I sought the share of Ba replaced by Sr at which the entropy at 298 K of BaS (rock salt) comes to 39.32 J/(K·mol of atoms) with a tolerance of 0.30 J/(K·mol of atoms), running PBEsol calculations in Quantum ESPRESSO 7.5 at several settings. The available data are limited to the settings 0, 25, 75 and 100 %.

At 75 %, the starting point, the result is 35.84 J/(K·mol of atoms). The value is below the target, and a single run does not show which way to go. A second calculation at 0 % gives 39.33 J/(K·mol of atoms). This lies within the tolerance of the target, so I end the search here, after two runs.